### Searching crystals of space group P-4m2 for a target mean nearest-neighbour distance

Among 9 crystals of space group P-4m2, one with a mean nearest-neighbour distance of 1.99 Å (tolerance 0.02 Å) is sought. Each candidate is calculated in turn with WC in SIESTA. The table gives the known mean atomic mass for every candidate.

```
candidate  mean atomic mass (u)
GaInSb2                     107
GaInP2                       62
Si2GeSn                      62
GaInN2                       53
YGaN2                        47
SiSnC2                       43
GaInAs2                      84
ZrTiO4                       34
Si3Ge                        39
```

Earlier results for crystals of space group P-4m2 show that those with a higher mean atomic mass mostly have a larger mean nearest-neighbour distance. This guides the choice. Start with YGaN2: 2.08 Å. To come down, the search turns to a lower mean atomic mass: SiSnC2 (mean atomic mass 43 u) yields 1.99 Å. This crystal is therefore the answer, found after two runs.